The volume per atom of crystals of space group R-3m compared with a target value

We look for a crystal with a volume per atom of 9.747 Å³, allowing 1.000 Å³, among 13 crystals of space group R-3m. One candidate at a time is calculated with rev-vdW-DF2 in Quantum ESPRESSO. For all candidates the mean atomic mass is known beforehand. The table below gives it.

| candidate | mean atomic mass (u) |
|---|---|
| SnTe | 123.16 |
| CdCl2 | 61.10 |
| AuO2 | 76.32 |
| NbS2 | 52.34 |
| Bi2TeSe2 | 140.70 |
| HgCl2 | 90.50 |
| Bi2TeI | 168.12 |
| CrAlC | 30.33 |
| InTe | 121.21 |
| Bi2Te2Se | 150.43 |
| TaSe2 | 112.96 |
| GeBi2Te4 | 143.00 |
| Pt3Te4 | 156.52 |

Within crystals of space group R-3m, the volume per atom has mostly been larger where the mean atomic mass is higher, according to earlier results. This rule, limited to crystals of space group R-3m, steers the choice of candidates.

First calculated is NbS2, and the result is 19.654 Å³.

Because this is too high, we try CrAlC, which has a lower mean atomic mass (30.33 u), and obtain 10.397 Å³.

With this result the search is complete, and this is the crystal that was looked for.